The task is to identify, among 10 crystals with the Heusler structure that contain copper, one with a Debye temperature of 448 K within 9 K. Calculations with PET-OMat-S in UPET 0.3.1 are carried out for one candidate at a time. The table below records the mean nearest-neighbour distance of the candidates, taken from earlier calculations.

| candidate | mean nearest-neighbour distance (Å) |
|---|---|
| In2CoCu | 2.7542 |
| CdCu2Pb | 2.8940 |
| Sc2CuAg | 2.9022 |
| ScInCu2 | 2.7751 |
| Al2CuRh | 2.5950 |
| Al2NiCu | 2.5334 |
| Al2CoCu | 2.5253 |
| CuRh2Sn | 2.6897 |
| AlCuRu2 | 2.5845 |
| Ti2CuMo | 2.6964 |

Earlier results for crystals with the Heusler structure that contain copper show that those with a larger mean nearest-neighbour distance mostly have a lower Debye temperature, and this guides the choice of candidates.

The search started from ScInCu2, for which the calculated Debye temperature is 330 K. Since the value falls short of the target, the next candidate was chosen with a smaller mean nearest-neighbour distance. This is Al2CuRh, at 2.5950 Å, and the result was 385 K. The last result is too low, so a crystal with a smaller mean nearest-neighbour distance was taken next: Al2CoCu, with a mean nearest-neighbour distance of 2.5253 Å. It gave 464 K. A linear estimate from the last two results suggests a mean nearest-neighbour distance of roughly 2.5394 Å. The closest remaining candidate is Al2NiCu, with 2.5334 Å, whose calculation yielded 446 K. The result matches the target of 448 K, so this is the crystal that was looked for.